The aim is to find the biaxial strain in the (0001) plane at which LiF (wurtzite) has a minimum direct gap of 11.921 eV, within 0.020 eV. Method: G0W0@PBE in VASP. All geometries come from an earlier relaxation with PBEsol. Calculations can be done at -2, -1, 0, +1 and +2 % and at no other setting.

The search starts at 0 %, with a result of 12.008 eV.

The result is too high, and a single run cannot tell which way to move. At +2 % it is 11.809 eV.

A straight line through the last two runs reaches the target at about +0.9 %. The nearest available setting is +1 %, which gives 11.912 eV.

The result lies within the tolerance, so no further run is needed.